This example shows how to search for the biaxial strain in the (001) plane that brings the effective hole mass of Cs2RbAsBr6 (Fm-3m) to 1.221 mₑ, within 0.005 mₑ. Each run is an r2SCAN calculation in VASP 6.6.1. Each calculation has to use one of the settings listed here: 0, +0.5, +1 and +1.5 %.

At 0 %, the first run comes out at 1.149 mₑ.
Because the first run was already at an extreme setting and came out too low, only settings in the other direction remain. We therefore move to +1 %, which gives 1.221 mₑ.
That is close enough to the target of 1.221 mₑ, and we can stop.